## A target shear modulus among crystals that contain indium

Let's search 12 crystals that contain indium for one whose shear modulus comes to 67.53 GPa, within 3.00 GPa, calculating one candidate at a time with PBE in the unnamed code.

So we start from what earlier calculations give for the formation energy of each candidate:

| candidate | formation energy (eV/atom) |
|---|---|
| Sc2AlInN4 (Cm) | -1.0524 |
| Al3In3SbAs2P3 (P31m) | -0.2811 |
| InAuSb2 (P-4m2) | 0.0356 |
| GaInAs2N4 (P3m1) | 0.4644 |
| In4P3N (P-43m) | -0.0554 |
| AlInCdO4 (R3m) | -1.8494 |
| Ga3InSb2As2 (Fmm2) | -0.2024 |
| V2In4O7 (P-3m1) | -1.6862 |
| Ga5InAs3P3 (P31m) | -0.3317 |
| Ga3In2As5 (C2) | -0.2983 |
| Ga3InN4 (P-43m) | -0.2548 |
| GaInAg2O4 (P-6m2) | -1.0828 |

We can lean on earlier results here. For crystals that contain indium, a higher formation energy mostly comes with a lower shear modulus.

The first candidate is Ga3InN4, and it gives 84.74 GPa. That is too high, so a crystal with a higher formation energy comes next: InAuSb2, with a formation energy of 0.0356 eV/atom. It gives 6.60 GPa. From a straight line through the last two results, we'd want a formation energy around -0.1908 eV/atom. That points to Ga3InSb2As2 (-0.2024 eV/atom), with a result of 29.47 GPa. So this is where the search ends up after three runs. From the results so far and the rule we used to steer it, the crystal we want should have a formation energy between -0.2548 eV/atom and -0.2024 eV/atom, with 67.53 GPa as the goal. None of the candidates we haven't tried yet falls inside that range. The closest result was for Ga3InN4, at 84.74 GPa.